# SiGe (zinc blende): finding the biaxial strain in the (001) plane that gives a chosen density

Goal: find the biaxial strain in the (001) plane at which SiGe (zinc blende) has a density of 3.912 g/cm³ (±0.005 g/cm³). All runs used PBEsol in Quantum ESPRESSO 7.5. Runs are only available at -1, -0.5, 0, +0.5 and +1 %.

At 0 % the result is 3.939 g/cm³. The value is too high, and since stretching a crystal usually lowers its density, the next run uses +1 %. It gives 3.891 g/cm³. Drawing a straight line through the last two results gives about +0.56 %. At +0.5 %, the closest setting, the result is 3.915 g/cm³. That is close enough, so the search stops after three runs.